Finding the biaxial strain in the (11-20) plane at which GdYTe2 (P-6m2) reaches a given volume per atom

Using SevenNet-l3i5 in SevenNet, we search for the biaxial strain in the (11-20) plane at which the volume per atom of GdYTe2 (P-6m2) lies within 0.050 Å³ of 30.156 Å³. The setting cannot be varied freely here, because results can be obtained at -1.2, 0, +1.2 and +2.4 % and at no other values.

Starting at +2.4 %, we find 30.865 Å³. At this stage the value is too high. It is known that stretching a crystal usually gives it more volume, and so the setting +1.2 % should bring the value closer to the target. The run gives 30.499 Å³. Drawing a straight line through the last two results, we expect the target near +0.1 %. We therefore run at 0 %, the closest setting available, and obtain 30.185 Å³. This is within the tolerance of the target, so the search ends here.